### Mg2SiO4 (spinel): determination of the biaxial strain in the (001) plane that yields a target density

This section describes a search for the biaxial strain in the (001) plane that brings the density of Mg2SiO4 (spinel) to 3.622 g/cm³, with a tolerance of 0.008 g/cm³. All runs use PET-MAD-S 1.6 in UPET 0.3.1. Runs are restricted to the settings -1.6, -0.8, 0, +0.8 and +1.6 %.

The first run is made at 0 % and gives 3.568 g/cm³.

The value obtained so far is too low. Since stretching a crystal usually lowers its density, the next run is made with −0.8 %, which gives 3.607 g/cm³.

To continue the change that moved the value toward the target, the next run is placed at −1.6 %. The result is 3.648 g/cm³.

A setting within the tolerance is not found. The results for the adjacent settings −1.6 % and −0.8 % lie on either side of the target of 3.622 g/cm³, each outside the tolerance. Of the two, −0.8 % is closer, at 3.607 g/cm³. The target is estimated to be reached at about −1.09 % by a straight line between them.